Which of 13 films with (110) faces has a maximum atomic spin moment of 0.455 μB, within 0.100 μB? The maximum atomic spin moment is calculated with PBEsol in VASP 6.6.1, one candidate at a time. The atomic positions and cell shapes come from an earlier relaxation with PBE. Earlier calculations give the density of states near the Fermi level of each candidate, listed in the table below.

```
candidate	crystal structure	film	DOS within 0.2 eV of the Fermi level (states/eV per atom)
Ni2PdPt(110)	Pmmm	8.7 Å	1.693
Fe3Co2(110)	–	10 Å, Co at the surface	0.956
MnNiAs(110)	half-Heusler	10.0 Å	0.389
FeRu(110)	CsCl type	10.5 Å	1.463
MnFe2Ni(110)	Pmmm	4.1 Å	1.133
FeCo(110)	CsCl type	12.1 Å	0.693
MnAl2Ni(110)	P4/mmm	4.0 Å	0.809
Fe2CoAg(110)	Pmmm	8.6 Å	1.069
MnAlNiSi(110)	F-43m	8.0 Å	0.419
Mn2ZnAl(110)	P4/mmm	7.7 Å	0.888
Fe3Ni2(110)	I4/mmm	7.1 Å	1.069
MnNi2Ge(110)	Heusler	8.2 Å	0.669
TiNb(110)	–	9 Å, Ti at the surface	1.811
```

For films with (110) faces, earlier results suggest that the maximum atomic spin moment tends to be smaller when the density of states near the Fermi level is higher. We let this guide the search. Starting with MnAl2Ni(110), we find a maximum atomic spin moment of 3.126 μB. The result is above the target. The next candidate should have a higher density of states near the Fermi level, so we take TiNb(110) (1.811 states/eV per atom) and obtain 0.512 μB. That matches the target of 0.455 μB, and the search is complete.